# Finding a crystal with the right effective electron mass among crystals of four elements

The task is to find, among 12 crystals of four elements, a crystal with an effective electron mass of 0.522 mₑ, to within 0.020 mₑ, calculating one candidate at a time with HSE06 in the unnamed plane-wave code.

Earlier calculations provide the minimum direct gap for all of the candidates, collected in this table:

```json
[
  {"candidate": "Ga4GeSb2Se (I-42m)", "minimum direct gap (eV)": 0.6},
  {"candidate": "Ca2AuBrO2 (R-3m)", "minimum direct gap (eV)": 4.1},
  {"candidate": "Zn2GaAgTe4 (I-42m)", "minimum direct gap (eV)": 1.6},
  {"candidate": "ZnSnAsP (R3m)", "minimum direct gap (eV)": 0.6},
  {"candidate": "Sc2TaN3O (Immm)", "minimum direct gap (eV)": 1.1},
  {"candidate": "InCu2BSe4 (I-4)", "minimum direct gap (eV)": 1.8},
  {"candidate": "MgGaInS4 (R3m)", "minimum direct gap (eV)": 1.8},
  {"candidate": "Zn2AlAuTe4 (I-42m)", "minimum direct gap (eV)": 1.6},
  {"candidate": "K2GaInS4 (I-4)", "minimum direct gap (eV)": 3.3},
  {"candidate": "ZrZnCu2Se4 (I-4)", "minimum direct gap (eV)": 2.2},
  {"candidate": "LaGa2Ag3O6 (C2/m)", "minimum direct gap (eV)": 2.3},
  {"candidate": "MgSnAsP (R3m)", "minimum direct gap (eV)": 0.4}
]
```

We lean on earlier results for crystals of four elements here, which show that those with a larger minimum direct gap mostly also have a larger effective electron mass. First up is Zn2AlAuTe4, which gives 0.105 mₑ. We're below the target, so we pick Ca2AuBrO2, whose minimum direct gap of 4.1 eV is larger. That gives 0.526 mₑ. With that result, close to 0.522 mₑ, this crystal is the one the search was looking for.